Target: an effective hole mass of 2.965 mₑ, within 0.100 mₑ, among 11 crystals that contain germanium. Each candidate is calculated separately with HISS in the unnamed plane-wave code.

Earlier calculations give the following values of the band gap for the candidates.

| candidate | band gap (eV) |
|---|---|
| ZrMnIrGe (F-43m) | 1.82 |
| TiZn2GeO6 (R3) | 5.24 |
| ZnGeSbP (I2_12_12_1) | 1.10 |
| IrGeP (Pmn2_1) | 0.73 |
| MgBeGe2As4 (I-4) | 1.65 |
| Ti4Ni3PtGe4 (P-43m) | 0.44 |
| Cd2Ge2As3P (C2) | 1.23 |
| ZnGeSb2 (I-42d) | 0.93 |
| SiGeSn2O8 (I-4m2) | 5.17 |
| TiMnIrGe (F-43m) | 1.65 |
| HfMnIrGe (F-43m) | 1.47 |

The selection uses a trend seen in earlier results for crystals that contain germanium: a larger band gap mostly comes with a larger effective hole mass.

The search begins with HfMnIrGe, for which the calculated effective hole mass is 0.258 mₑ. Below target, so the next choice is TiZn2GeO6, with a larger band gap of 5.24 eV. It yields 2.981 mₑ. With a deviation from 2.965 mₑ inside the tolerance, this crystal is the one sought.